### Finding the biaxial strain in its plane that gives WS2 (single layer) a target maximum zone-centre phonon frequency without LO shift

This search looks for the biaxial strain in its plane that brings the maximum zone-centre phonon frequency without LO shift of WS2 (single layer) to 436.0 cm⁻¹ within 0.7 cm⁻¹, using VASP with PBEsol. Only the following settings are available for runs: 0, +0.75, +1.5 and +3 %.

At +0.75 %, the first calculation comes out at 434.3 cm⁻¹.

Too low so far. A second run at +3 % will show which direction to take, and it gives 422.5 cm⁻¹.

The step took us in the wrong direction, so the next run is at 0 %, on the opposite side. The result is 437.9 cm⁻¹.

No available setting meets the target. Neighbouring settings 0 % and +0.75 % bracket 436.0 cm⁻¹, yet both results fall outside the tolerance. Of the two, +0.75 % comes closest at 434.3 cm⁻¹, and linear interpolation puts the target near +0.40 %.